### Shear modulus of Ge (diamond) as a function of share of Ge replaced by Si

At which share of Ge replaced by Si does the shear modulus of Ge (diamond) equal 39.3 GPa, within 0.6 GPa? PET-OMAD-S calculations in UPET 0.3.1 are used to answer this. Runs are available at 0, 12.5, 50, 87.5 and 100 % and at no intermediate or further settings.

The run at 12.5 % is the first and gives 40.8 GPa. Because the value is too high and one point does not give the direction, the next run is at 0 %. The result is 39.4 GPa. The result is within the tolerance, which ends the search. In total, two runs were needed.